The question for Li2BrCl (P3m1) is at which biaxial strain in the (0001) plane its mean nearest-neighbour distance reaches 2.384 Å, within 0.001 Å. I am answering it with PBEsol calculations in the unnamed code. For this question I am limited to the settings -1, 0, +1 and +2 %, and I cannot place runs between them.

At 0 % I get 2.390 Å. The value so far was too high. Since stretching a crystal usually moves its atoms apart, I moved to -1 %, on the side this points to, and obtained 2.385 Å. With that, the target of 2.384 Å is met within the tolerance, after two runs in total.